This section determines the thickness of a film with (001) faces at which the density of states near the Fermi level of WMoSi4 (I4_1/amd) reaches 0.31 states/eV per atom, within 0.03 states/eV per atom. The question is answered by calculations with PBEsol in GPAW. Results can be obtained at 3.9, 7.8, 11.7 and 15.6 Å, and at no other settings.

At 7.8 Å, the first run produces a value of 0.50 states/eV per atom. The value exceeds the target, but one run gives no indication of the direction to take. A second run at 11.7 Å gives 0.40 states/eV per atom. The direction of the last step was correct, but its size was insufficient, so a run at 15.6 Å, beyond the previous setting, follows. It gives 0.32 states/eV per atom. The result is therefore close enough to the target of 0.31 states/eV per atom, and the search ends after three runs.